Which of 13 crystals that contain phosphorus has a density of states near the Fermi level of 0.716 states/eV per atom, within 0.030 states/eV per atom? Candidates are calculated one by one with LDA in SIESTA 5.4.2. All crystals were relaxed with rev-vdW-DF2 first. Known in advance, the mean atomic mass of each candidate is listed below:

```json
[
  {"candidate": "Fe2PBr", "structure": "P4mm", "mean atomic mass (u)": 55.64},
  {"candidate": "CrWP2Cl2", "structure": "P-6m2", "mean atomic mass (u)": 61.45},
  {"candidate": "Mn2PI", "structure": "P3m1", "mean atomic mass (u)": 66.94},
  {"candidate": "HgSiPN", "structure": "P-6m2", "mean atomic mass (u)": 68.41},
  {"candidate": "AlInPBr", "structure": "P4mm", "mean atomic mass (u)": 63.17},
  {"candidate": "AlBPN", "structure": "P3m1", "mean atomic mass (u)": 20.69},
  {"candidate": "MoPI", "structure": "P-6m2", "mean atomic mass (u)": 84.61},
  {"candidate": "SiPI", "structure": "P3m1", "mean atomic mass (u)": 61.99},
  {"candidate": "MnPSe3", "structure": "R-3", "mean atomic mass (u)": 64.56},
  {"candidate": "NbPI", "structure": "P-6m2", "mean atomic mass (u)": 83.59},
  {"candidate": "AlCuPBr", "structure": "R3m", "mean atomic mass (u)": 50.35},
  {"candidate": "HgSnPN", "structure": "P-6m2", "mean atomic mass (u)": 91.07},
  {"candidate": "CrPI", "structure": "P-6m2", "mean atomic mass (u)": 69.96}
]
```

In earlier results on crystals that contain phosphorus, mean atomic masses and densities of states near the Fermi level mostly rise together: a higher mean atomic mass, a higher density of states near the Fermi level. That guides the choice.

First up: CrWP2Cl2. Result: 0.810 states/eV per atom.

Too high. A crystal with a lower mean atomic mass comes next: AlCuPBr, at 50.35 u. It gives 0.427 states/eV per atom.

A straight line through the last two results puts the target at a mean atomic mass of about 58.73 u. Closest among those left is Fe2PBr (55.64 u), which gives 0.712 states/eV per atom.

The search ends here, after three runs. This crystal is the one sought.